## Tuning the mean nearest-neighbour distance of Si5Sn3 (Pm) by share of Sn replaced by Ge

The task is to find the share of Sn replaced by Ge at which the mean nearest-neighbour distance of Si5Sn3 (Pm) reaches 2.46 Å, within 0.01 Å. This is determined by calculations with PBE in GPAW. Permitted settings for the runs: 0, 33.3, 66.7 and 100 %.

A first calculation at 33.3 % yields 2.43 Å.

The value lies below the target. To fix the direction, a further run at 0 % is made. It gives 2.46 Å. This is within the tolerance, and the search ends.